### Setting the in-plane stress of ZnGeO3 (R-3) by biaxial strain in the (0001) plane

For ZnGeO3 (R-3), the biaxial strain in the (0001) plane is sought that brings the in-plane stress to -10.9 GPa, within 1.0 GPa, using PBEsol calculations in the unnamed code. No setting other than -2.4, -1.2, +1.2 and +2.4 % can be run.

The first run, at -1.2 %, gives -5.5 GPa. It is known that more stretching needs more tensile stress. The value so far is too high, so the search continues with -2.4 %, which yields -11.2 GPa. This is within the tolerance, so the search ends.